The mean nearest-neighbour distance of Pd (fcc) should reach 2.744 Å, within 0.003 Å. The pressure needed for this is found by r2SCAN calculations in VASP 6.6.1. Only the settings 0, 1.5, 3 and 6 GPa are accessible to the calculations.

A first run at 0 GPa gives 2.766 Å. The value so far is too high. Since pressure usually brings the atoms closer together, the next setting is 3 GPa, which gives 2.752 Å. A straight line through the last two runs reaches the target at about 4.7 GPa. The nearest available setting, 6 GPa, gives 2.739 Å. None of the available settings meets the target. The results for 3 GPa and 6 GPa, which are neighbours, enclose 2.744 Å but both lie outside the tolerance. Of the two, 6 GPa is closer, with 2.739 Å. Linear interpolation gives an estimate of about 4.8 GPa.

The runs, listed in the order in which they were made:

| pressure (GPa) | mean nearest-neighbour distance (Å) |
|---|---|
| 0 | 2.766 |
| 3 | 2.752 |
| 6 | 2.739 |